Using mBJ in VASP 6.6.1, I search for the biaxial strain in the (110) plane that gives Si5Ge (I-4m2) a minimum direct gap of 1.119 eV, with a tolerance of 0.010 eV. For the structures, I used the result of a relaxation with PBEsol done before these runs. The available settings are -1.5, -1, -0.5 and 0 %. I cannot run the calculation at any other value.

Starting at -1.5 %, I get 1.086 eV. Run one was made at the extreme setting and fell short of the target. With the remaining settings all on one side, -0.5 % came next. Its result was 1.207 eV. The straight line through the last two results crosses the target at about -1.23 %. At the nearest setting, -1 %, I get 1.147 eV. This search found no setting within the tolerance. The target, 1.119 eV, lies between the results of the neighbours -1.5 % and -1 %. I keep -1 % as the closest, with 1.147 eV, and a linear estimate between the two gives about -1.23 %.

The table below lists every run described above, in the order I made them.

| strain (%) | minimum direct gap (eV) |
|---|---|
| -1.5 | 1.086 |
| -0.5 | 1.207 |
| -1 | 1.147 |